**W2MoS9 (Cmmm): pressure required for a given lattice parameter c**

Problem: at which pressure does the lattice parameter c of W2MoS9 (Cmmm) reach 4.6596 Å, within 0.0020 Å? Calculations with r2SCAN in VASP 6.6.1 answer this. Only the following settings are available for calculation: 0, 0.5, 1 and 2 GPa.

The first run, at 2 GPa, gives 4.6245 Å. The current result is too low. It is known that pressure usually shortens the lattice parameters. The search therefore moves to 1 GPa, which yields 4.6410 Å. Fitting a straight line to the last two runs gives roughly -0.13 GPa. The closest setting is 0 GPa, where the value is 4.6584 Å. The result lies within the tolerance, and the search stops here, after three runs.